Screening crystals that contain indium for a target minimum direct gap

Among 13 crystals that contain indium, one was sought whose minimum direct gap came to 0.167 eV, to within 0.040 eV. The candidates were calculated one by one with rev-vdW-DF2, using VASP. Relaxation of the crystal structures had been carried out earlier, with PBE+D3(BJ). For every candidate, the mean atomic mass had been known beforehand. The values are given below.

| candidate | mean atomic mass (u) |
|---|---|
| InSe (R3m) | 97 |
| Ga5InTe6 (Cm) | 102 |
| GaInSe2 (R3m) | 86 |
| Ga3InS4 (P3m1) | 57 |
| InS (C2/m) | 73 |
| GaInS2 (P-3m1) | 62 |
| InS (P6_3/mmc) | 73 |
| Ga3InTe4 (P3m1) | 104 |
| Ga3InSe4 (P3m1) | 80 |
| In2Se3 (Pnma) | 93 |
| GaInS2 (R3m) | 62 |
| InS (P-6m2) | 73 |
| Ga2In2Se3S (P3m1) | 80 |

Among crystals that contain indium, a higher mean atomic mass had mostly gone with a smaller minimum direct gap in earlier results. The choice of candidates followed this trend.

Starting with GaInSe2, the calculation gave 0.242 eV.

Too high a value led to In2Se3, whose mean atomic mass of 93 u was higher. The calculation gave 0.733 eV.

With In2Se3, the search moved away from the target, contrary to the rule of thumb. The mean atomic mass clearly did not account for everything, and the search continued. As the value was above the target, Ga3InTe4 was calculated next, having a higher mean atomic mass, 104 u. It gave 0.183 eV.

With this, the crystal in question had been found, and the search concluded.